The aim is to find, among 15 films with (100) faces, a crystal whose work function equals 5.1 eV to within 0.1 eV. Candidates are evaluated successively by PBEsol calculations with GPAW.

Previously calculated values of the mean nearest-neighbour distance are available for all candidates and are reported in the table that follows.

| candidate | crystal structure | film | mean nearest-neighbour distance (Å) |
|---|---|---|---|
| TaMo(100) | Cmmm | 8.0 Å | 2.654 |
| Ru3AsP2(100) | – | 8 Å, As at the surface | 2.357 |
| ScCu2PS2(100) | I4/mmm | 5.5 Å | 2.284 |
| ZnCu2(100) | I4/mmm | 6.6 Å | 2.469 |
| BaMg2Pb2(100) | P4/nmm | 4.9 Å | 3.047 |
| In(100) | I4/mmm | 11.5 Å | 3.195 |
| Be3Ni(100) | I4/mmm | 6.3 Å | 2.166 |
| ZrAl3(100) | I4/mmm | 6.0 Å | 2.821 |
| HfTiSi2(100) | Pmn2_1 | 3.7 Å | 2.515 |
| TiNbSi4(100) | Amm2 | 3.5 Å | 2.466 |
| Ti2Cu(100) | I4/mmm | 7.2 Å | 2.649 |
| Al5Ga(100) | C2/m | 18.1 Å | 2.798 |
| LaRhGe3(100) | I4mm | 8.8 Å | 2.567 |
| ZrAg(100) | P4/nmm | 5.2 Å | 2.864 |
| CaGa(100) | Cmcm | 3.9 Å | 2.758 |

Within films with (100) faces, a larger mean nearest-neighbour distance has mostly been found together with a smaller work function in previous results, and this observation informs which candidate is examined next. Calculation of the work function of ZnCu2(100), the first candidate, gives 4.3 eV. With the result too low, ScCu2PS2(100) is selected for its smaller mean nearest-neighbour distance (2.284 Å). Its calculated value is 5.8 eV. Drawing a straight line through the last two points, the target corresponds to a mean nearest-neighbour distance near 2.370 Å. Of those left, Ru3AsP2(100) is closest at 2.357 Å, and its result is 4.7 eV. After three runs, no crystal satisfying the criterion was identified. The closest result is 4.7 eV for Ru3AsP2(100). According to the guiding rule and the data collected, the sought crystal should exhibit a mean nearest-neighbour distance between 2.284 Å and 2.357 Å, and none of the candidates not yet examined lies there.